## The maximum zone-centre vibration frequency of Ga3AlAs4 (P-43m) as a function of share of Ga replaced by In

For Ga3AlAs4 (P-43m), the maximum zone-centre vibration frequency depends on the share of Ga replaced by In. We look for the setting that gives 348.5 cm⁻¹, within 1.0 cm⁻¹, using PBEsol in VASP. The choice is restricted. Runs are possible at 0, 33.3, 66.7 and 100 %, and not at values in between.

Our first run is at 66.7 %. It yields 335.1 cm⁻¹. This falls short of the target. A single run cannot tell us which way to move, so we add a run at 0 %. It gives 355.0 cm⁻¹. A straight line through the last two runs reaches the target at about 22 %. The nearest available setting is 33.3 %, which gives 348.4 cm⁻¹. This is within the tolerance of the target, so the search ends after three runs.